The aim is to find the share of Cr replaced by Mo at which the lattice parameter a of Cr (bcc) reaches 2.8192 Å, to within 0.0200 Å. The lattice parameter a is calculated with PBEsol in VASP. Calculations are available only at the following settings: 0, 25, 50, 75 and 100 %.

The search begins at 75 %, which gives 3.0626 Å. This is too high, and one run does not show which way to move, so a second run is made at 50 %. It gives 2.9844 Å. This is closer, but not yet close enough, so 0 % is tried next, further in the same direction. It gives 2.8121 Å. This is within the tolerance, and the search ends after three runs.